The goal here is to find, among 11 crystals of space group Ama2, a crystal with a mean nearest-neighbour distance of 2.66 Å, within 0.02 Å. Each candidate is calculated separately with PBEsol in VASP. We already have the mean atomic mass for all candidates, as listed below.

```
candidate      mean atomic mass (u)
GaAgTe2                         108
AuPd2Sn                         132
MnCu2Sn                          75
CaCu2GeTe4                       94
InAgS2                           72
Zn2GaAgS4                        55
ZnCu2GeS4                        49
CdAg2SnTe2Se2                   108
In2AsP                           84
SiO2                             20
La2YNbO7                         52
```

Earlier results for crystals of space group Ama2 show that those with a higher mean atomic mass mostly have a larger mean nearest-neighbour distance. We use this to guide the choice of the next candidate.

For AuPd2Sn, the first candidate, the calculated mean nearest-neighbour distance is 2.77 Å. That is too high. Moving to a lower mean atomic mass, we take GaAgTe2, whose mean atomic mass is 108 u. Its result is 2.64 Å. Since this is close enough to 2.66 Å, we have found the crystal and stop here after two runs.